### Selecting among films with (110) faces by ionisation energy

The question to be answered is which of 10 films with (110) faces has an ionisation energy of 8.2 eV, within 0.2 eV. The ionisation energy is calculated for one candidate at a time with optB88-vdW in SIESTA 5.4.2. Prior to these calculations, each crystal structure was relaxed with PBE.

The band gap of each candidate is known from earlier calculations and is listed in the table below.

```
candidate    crystal structure             film  band gap (eV)
In2AsP(110)              I-42d            6.4 Å            0.7
MgHfN2(110)              I-42d            5.1 Å            1.3
TiPtSi(110)       half-Heusler           10.4 Å            0.2
ScAuGe(110)       half-Heusler            4.4 Å            0.4
SiGeO4(110)             C222_1           10.2 Å            3.9
LiGaS2(110)              I-42d            8.0 Å            2.8
YNbO4(110)                C2/c           14.4 Å            3.5
HgTe(110)          zinc blende            7.1 Å            1.0
SiC(110)           zinc blende  7.7 Å, H-capped            2.2
Ca3BN3(110)             P4/mmm            7.6 Å            1.0
```

Earlier results for films with (110) faces show that those with a larger band gap mostly have a higher ionisation energy. This is used to guide the choice of the next candidate.

The first candidate chosen is SiC(110). Its ionisation energy is calculated as 5.4 eV. Since the result falls short of the target, the next candidate should have a larger band gap. SiGeO4(110) is chosen (3.9 eV), and 8.6 eV is obtained. A straight-line estimate gives a band gap of approximately 3.7 eV for the target. Of the candidates left, YNbO4(110) lies nearest, at 3.5 eV, and a value of 5.6 eV is found. On the basis of the results obtained and the rule used to guide the search, the required crystal is expected to have a band gap between 3.5 eV and 3.9 eV. None of the candidates not yet calculated falls within this interval. The closest value found is that of SiGeO4(110), 8.6 eV, and the search is therefore ended after three runs.